**Setting the density of states near the Fermi level of AlRe3 (Fm-3m) by adjusting the share of Re replaced by V**

Problem: find the share of Re replaced by V for which the density of states near the Fermi level of AlRe3 (Fm-3m) is 0.70 states/eV per atom, within 0.02 states/eV per atom. Method: calculations with PBEsol, carried out in Quantum ESPRESSO. We are restricted to runs at 0, 33.3, 66.7 and 100 %.

At 66.7 %, the first calculation gives 1.14 states/eV per atom.

Since the result is too high and one point alone does not give a direction, a second run follows at 0 %. The result is 0.70 states/eV per atom. Since this value lies within the tolerance, no further run is needed.